Which of these 11 sheets that contain niobium has a work function of 5.21 eV, to within 0.05 eV? To find out, we calculate the work function for one candidate at a time, using PBE in CP2K.

Earlier calculations give us the mean nearest-neighbour distance of every candidate. These values are collected in the following table.

| candidate | mean nearest-neighbour distance (Å) |
|---|---|
| Nb2PdS6 | 2.4244 |
| NbTeSe | 2.6939 |
| NbW3Se8 | 2.5577 |
| Hf2TaNbSe8 | 2.6340 |
| TaNbTe2SeS | 2.5932 |
| NbWO4 | 2.0318 |
| HfNbS4 | 2.5150 |
| TaNbSe2O2 | 2.2596 |
| NbVS4 | 2.4008 |
| NbWTe3S | 2.6153 |
| Hf3NbSe8 | 2.6591 |

Let us use what is already known about sheets that contain niobium. For these crystals, earlier results show that a larger mean nearest-neighbour distance mostly comes with a smaller work function, and this helps us decide which candidate to try.

We start with NbWO4, whose work function comes out as 7.14 eV. Since the value exceeds the target, the next candidate should have a larger mean nearest-neighbour distance. The calculation for NbW3Se8, whose mean nearest-neighbour distance is 2.5577 Å, gives 5.28 eV. Joining the last two results with a straight line points to a mean nearest-neighbour distance near 2.5775 Å. We choose TaNbTe2SeS, whose mean nearest-neighbour distance of 2.5932 Å is closest, and get 5.16 eV. This falls within the tolerance, so the search is complete after three runs, and this crystal is our answer.